Among 12 crystals that contain magnesium, which has a longitudinal speed of sound of 3.25 km/s, within 0.20 km/s? To find out, we calculated the longitudinal speed of sound of one candidate at a time with PET-OMAD-S in UPET. The mean atomic mass of every candidate is known in advance and is listed below.

```
candidate     structure  mean atomic mass (u)
Y2MgSe4          spinel                 74.00
MgGeN2            I-42d                 31.24
Mg2SiSnN4           I-4                 31.43
LiMg2Pt         Heusler                 62.66
Mg4Si2GeSnN8         P1                 28.55
Mg7Zn             P-6m2                 29.44
MgCd3Te4             Cm                108.99
Li2MgZnAs2        P-4m2                 42.23
MgSn2PbTe4         Imma                122.42
MgCdSe2            R-3m                 73.66
MgCdO2           P4/mmm                 42.18
Mg3ZnSe4          P-43m                 56.77
```

Earlier results for crystals that contain magnesium show that those with a higher mean atomic mass mostly have a lower longitudinal speed of sound. We use this to guide the choice of candidates. The first candidate is Mg2SiSnN4, whose longitudinal speed of sound comes out as 7.53 km/s. Since the result is too high, we moved to a higher mean atomic mass and calculated MgCd3Te4 (108.99 u), obtaining 3.22 km/s. This crystal is the one we were looking for, and the search ends here.